How the biaxial strain in the (100) plane controls the density of Cd4Te3Se (Cm)

In this exercise we ask at which biaxial strain in the (100) plane the density of Cd4Te3Se (Cm) reaches 5.596 g/cm³, within 0.020 g/cm³. We answer the question with PBE calculations in GPAW. Keep in mind that runs are available only at -2.4, -1.2, 0, +1.2 and +2.4 %, so the answer has to be one of these values.

As a starting point we take 0 %, and the result is 5.522 g/cm³.

Since the value is too low and stretching a crystal usually lowers its density, there is no need to test settings on the other side. The next run, at -1.2 %, produces 5.607 g/cm³. This meets the target of 5.596 g/cm³ within the tolerance, and the search is complete.